Objective: identify which of 12 crystals that contain lanthanum has an elastic constant C44 of 40 GPa, within 4 GPa. The elastic constant C44 is calculated for one candidate at a time with r2SCAN in the unnamed plane-wave code.

For each candidate, the mean nearest-neighbour distance from earlier calculations is as follows.

\begin{tabular}{lrr}
\hline
candidate & structure & mean nearest-neighbour distance (Å) \\
\hline
LaNbSi2O8 & I-4m2 & 1.740 \\
KLaHfO4 & P4/nmm & 2.168 \\
LaAuSb2 & P4/nmm & 3.034 \\
LaTaSi2O8 & I-4m2 & 1.739 \\
BaLaTi2O6 & Fm-3m & 2.146 \\
LaMg2Ge2 & P-3m1 & 2.815 \\
LaAg3B2 & P6/mmm & 2.479 \\
LaPtBi & half-Heusler & 3.004 \\
LaScAl2O6 & P-3m1 & 1.930 \\
LaTe & rock salt & 3.247 \\
LaH2F & P6/mmm & 2.370 \\
LaMg & CsCl type & 3.443 \\
\hline
\end{tabular}

For crystals that contain lanthanum, earlier results indicate that mean nearest-neighbour distance and elastic constant C44 mostly move in opposite directions: a larger mean nearest-neighbour distance goes with a lower elastic constant C44. This relation is used to select candidates.

Run 1, LaTe: 10 GPa.

The value is too low. LaMg2Ge2, with its smaller mean nearest-neighbour distance of 2.815 Å, is calculated next and yields 33 GPa.

Since the value falls short of the target, the search moves to a smaller mean nearest-neighbour distance. LaH2F, at 2.370 Å, gives 4 GPa.

The result for LaH2F moved away from the target, contrary to the rule of thumb. Mean nearest-neighbour distance therefore does not determine the outcome alone. The search continues. To raise the result, LaNbSi2O8 is chosen, whose mean nearest-neighbour distance is smaller (1.740 Å). Its value is 54 GPa.

Assuming a linear relation between the last two points gives 1.916 Å. The remaining candidate closest to this in mean nearest-neighbour distance is LaScAl2O6 (1.930 Å). Its value is 127 GPa.

For LaScAl2O6, the deviation from the target increased, against the expected tendency. This shows that mean nearest-neighbour distance is not the only factor. The search proceeds. Since the value exceeds the target, the search moves to a larger mean nearest-neighbour distance. KLaHfO4, at 2.168 Å, gives 37 GPa.

This crystal is the one sought, and the search ends.